Target: a Grüneisen parameter of 1.958, within 0.030, among 14 crystals of space group P4/mmm. Calculations are PBEsol in VASP 6.6.1, one candidate per run. Listing the bulk modulus of each candidate, taken from calculations done before:

```
candidate,bulk modulus (GPa)
ZrHfB2,176.7
TaCo2Ir,298.5
La2SbAs,63.0
CaPb,38.0
CaPbF4,80.8
Y2CuIr,109.8
LiCu,61.4
BaSrF4,66.6
Al2NiRh,190.8
SrAgO2,106.3
K2BrCl,16.8
SrCaS2,56.9
Sc2AgRh,120.8
PtIr,337.7
```

Previous results for crystals of space group P4/mmm link a higher bulk modulus with a larger Grüneisen parameter in most cases, and I choose the next candidate with that in mind. The first candidate is La2SbAs, and its Grüneisen parameter comes out as 1.565. That is too low, so next is a crystal with a higher bulk modulus: Al2NiRh, at 190.8 GPa. It gives 1.969. Good enough: this crystal meets the target, and it took two runs.